At which biaxial strain in the (001) plane does the band gap of Cs2Sn2Br3Cl3 (Pmm2) reach 0.77 eV, to within 0.03 eV? We answer this with r2SCAN calculations in VASP. Only the settings -2.4, -1.2, 0, +1.2 and +2.4 % are available for runs.

Our first run is at 0 %. It yields 1.14 eV.

The value is above the target. Since one run gives no direction, we try +2.4 % next, which gives 1.32 eV.

Since the last step went the wrong way, we try −1.2 % on the opposite side. It gives 0.97 eV.

A linear estimate from the last two runs puts the target near −3.3 %. We run at −2.4 %, the closest setting available, and get 0.78 eV.

The result lies within the tolerance, and the search is done after four runs.